We search 11 crystals that contain aluminium for a crystal with a band gap of 3.01 eV, accepting deviations up to 0.20 eV. Each candidate is calculated separately with HSEsol in VASP 6.6.1. The structures used here were not relaxed in the present calculations but had previously been relaxed with PBEsol. The following table lists the mean atomic mass of each candidate, which is already known.

```
candidate,mean atomic mass (u)
YAlGaN3 (Cm),37.9
ScAlInN3 (P3m1),38.1
AlBiO3 (R3c),56.8
Y4Sc3AlN8 (P2/m),39.3
AlGa3SbP3 (R3m),56.4
AlIn3As4 (P3m1),83.9
AlN (NiAs type),20.5
AlIn4Sb2P3 (Cm),82.3
ScAl3Ga2N6 (P3m1),29.1
ScAl2Ga3N6 (P31m),32.7
AlN (wurtzite),20.5
```

For crystals that contain aluminium, earlier results indicate that a higher mean atomic mass mostly comes with a smaller band gap, so the next candidate is picked accordingly. The search starts with Y4Sc3AlN8, whose band gap is calculated to be 0.97 eV. To raise the value toward the target, a crystal with a lower mean atomic mass is chosen next: AlN (NiAs type), at 20.5 u, which gives 6.19 eV. The straight line through the last two results hits the target near 32.0 u in mean atomic mass. Of the crystals left, ScAl2Ga3N6 is nearest, with 32.7 u. It comes out at 4.05 eV. From the last two results on a straight line, the target lies at about 38.6 u in mean atomic mass. The run on ScAlInN3 (38.1 u) gives 2.87 eV. This crystal thus meets the target within the tolerance, which concludes the search after four runs.